## Search among crystals of space group Pm-3m for a given longitudinal speed of sound

This section searches 12 crystals of space group Pm-3m for one with a longitudinal speed of sound of 4.0 km/s to within 0.2 km/s, calculating the longitudinal speed of sound of each candidate in turn with SevenNet-0 in SevenNet. Candidates and their known mean atomic mass:

```json
[
  {"candidate": "Cr3GaN", "mean atomic mass (u)": 47.94},
  {"candidate": "Ca3InO", "mean atomic mass (u)": 50.21},
  {"candidate": "Ti3TaC4", "mean atomic mass (u)": 46.57},
  {"candidate": "CoPd3Si8", "mean atomic mass (u)": 50.24},
  {"candidate": "Lu3InS4", "mean atomic mass (u)": 96.00},
  {"candidate": "Ba3InO", "mean atomic mass (u)": 108.56},
  {"candidate": "Zr3HfN4", "mean atomic mass (u)": 63.52},
  {"candidate": "Ba3SiS", "mean atomic mass (u)": 94.43},
  {"candidate": "ScGa3N4", "mean atomic mass (u)": 38.77},
  {"candidate": "CoNi3Pt8", "mean atomic mass (u)": 149.64},
  {"candidate": "Sr3InO", "mean atomic mass (u)": 78.74},
  {"candidate": "Ca3GeS", "mean atomic mass (u)": 44.98}
]
```

The selection uses a trend seen in earlier results for crystals of space group Pm-3m: a higher mean atomic mass mostly comes with a lower longitudinal speed of sound.

1. Run 1: Zr3HfN4, longitudinal speed of sound 6.8 km/s.
2. The result is too high. Ba3InO, with a higher mean atomic mass of 108.56 u, follows and gives 3.4 km/s.
3. Linear estimate from the last two points: target at a mean atomic mass of about 100.61 u. Closest remaining candidate: Lu3InS4, at 96.00 u. Result: 3.7 km/s.
4. A straight line through the last two results puts the target at a mean atomic mass of about 83.44 u. Of the remaining candidates, Sr3InO comes nearest (78.74 u). It gives 4.1 km/s.

With a deviation from 4.0 km/s inside the tolerance, this crystal is the one sought.